Let us find the share of Al replaced by Pb at which AlIr (CsCl type) reaches a lattice parameter a of 3.006 Å, to within 0.003 Å. We try settings one at a time, calculating each with the unnamed plane-wave code at the r2SCAN level. Keep in mind that results can be obtained for 0, 3.12, 6.25 and 12.5 % only, so those are the settings we can check.

As a starting point we take 12.5 %, which gives 3.048 Å.
We began at one end of the range and got a value above the target. The search can only continue in one direction now. Trying 6.25 % gives 3.021 Å.
Drawing a straight line through the last two points, we expect the target near 2.8 %. We run the closest setting, 3.12 %, and get 3.007 Å.
This meets the target of 3.006 Å within the tolerance, which took three runs in all.